Mean nearest-neighbour distance of TiTaN2 (P3m1) as a function of biaxial strain in the (0001) plane

We want to know the biaxial strain in the (0001) plane at which TiTaN2 (P3m1) has a mean nearest-neighbour distance of 1.9821 Å, to within 0.0004 Å. The runs below were done with r2SCAN in VASP 6.6.1. Results can be looked up for the settings 0, +0.8, +1.6 and +2.4 %, but not for any intermediate setting.

The search begins with a run at 0 %. The result is 1.9729 Å. We know that stretching a crystal usually moves its atoms apart. With the value too low, the next run uses +1.6 % and gives 1.9796 Å. A straight line through the two latest points meets the target at roughly +2.20 %, so the next run is at the nearest available setting, +2.4 %. It yields 1.9818 Å. This is within the tolerance, so the search stops here.

The following table gathers the runs discussed above and keeps the order in which they were made.

| strain (%) | mean nearest-neighbour distance (Å) |
|---|---|
| 0 | 1.9729 |
| 1.6 | 1.9796 |
| 2.4 | 1.9818 |